For Au (fcc), the question is which biaxial strain in the (001) plane gives a strain normal to the plane of -3.69 %, with a tolerance of 0.30 %. The runs use PW91 in VASP. Calculations are available only at -2, -1, +1 and +2 %.

Starting at -1 %, the result is 1.83 %. So far the value is too high. It is known that a crystal that is stretched in a plane usually gets thinner across it, and this points to +1 % as the next setting. The calculation there gives -1.99 %. A linear estimate from the two latest runs gives about +1.9 %. Running at +2 %, the closest available setting, yields -3.61 %. Since the value is now within the tolerance, no further runs are needed. The search took three runs in all.

The runs are listed here in the order in which they were made.

```
strain (%)  normal strain (%)
-1                       1.83
1                       -1.99
2                       -3.61
```